### A search among crystals that contain boron for a given minimum direct gap

The target is a minimum direct gap of 2.7 eV, within 0.1 eV. There are 11 crystals that contain boron to choose from. Each is calculated in turn with PBE in GPAW 26.7.0. These calculations start from structures relaxed with a different method, rev-vdW-DF2.

The following table lists the candidates with their mean atomic mass, known beforehand.

```
candidate         mean atomic mass (u)
AlB3As4 (Pmm2)                   44.89
BAs (P-6m2)                      42.87
AlB3N4 (Pmm2)                    14.43
BN (R3m)                         12.41
AlBN2 (P-6m2)                    16.45
AlB3P4 (Pmm2)                    22.91
B2PN (P-6m2)                     16.65
AlBN2 (Pmma)                     16.45
GaB5P3N3 (P-6m2)                 21.56
YAl3B2N6 (Cm)                    22.96
AlBN2 (P-3m1)                    16.45
```

Earlier results for crystals that contain boron show a trend. Those with a higher mean atomic mass mostly have a smaller minimum direct gap. We use this to guide the choice.

1. First, BN is calculated. The result is 4.7 eV.
2. The value exceeds the target. YAl3B2N6, whose mean atomic mass is higher at 22.96 u, is calculated next. It gives 1.0 eV.
3. A straight line through the last two results puts the target at a mean atomic mass of about 18.11 u. Of the candidates left, B2PN comes nearest, with 16.65 u. It gives 0.5 eV.
4. B2PN does not follow the rule of thumb. Its result lies further from the target, which shows that the mean atomic mass is not all that counts. The search continues. Since the value is too low, we move to a lower mean atomic mass. The candidate is AlB3N4 (14.43 u), which gives 2.6 eV.

This crystal meets the target. The search took four runs.